Calculations with PET-OMAD-S, performed in UPET, are used to determine the biaxial strain in the (001) plane at which the density of ZnGeN2 (Pna2_1) equals 6.38 g/cm³ to within 0.03 g/cm³. Within this study, a crystal can be evaluated at -3, -1.5, 0, +1.5 and +3 % only.

The initial setting is 0 %. This gives 6.09 g/cm³. The result up to this point is too low. Given that stretching a crystal usually lowers its density, the setting -1.5 % is examined next. It gives 6.23 g/cm³. According to a linear estimate based on the last two runs, the target should be met at about -3.1 %. At -3 %, the nearest setting that can be used, the result is 6.37 g/cm³. The target of 6.38 g/cm³ is thereby met within the tolerance, and the search stops here.